This entry seeks the biaxial strain in the (110) plane at which BaTi2PbO6 (P4/mmm) has a volume per atom of 12.614 Å³. A deviation of 0.030 Å³ is accepted. The runs use PBE in Quantum ESPRESSO. Each run must use one of the settings -1, 0, +1 and +2 %.

The first run, at 0 %, gives 12.775 Å³.
It is known that stretching a crystal usually gives it more volume. The value reached so far is too high. The next run therefore uses −1 %. Its result is 12.603 Å³.
The tolerance is met. The search is complete after two runs.
By interpolation, the value of 12.614 Å³ lies at about −0.94 %.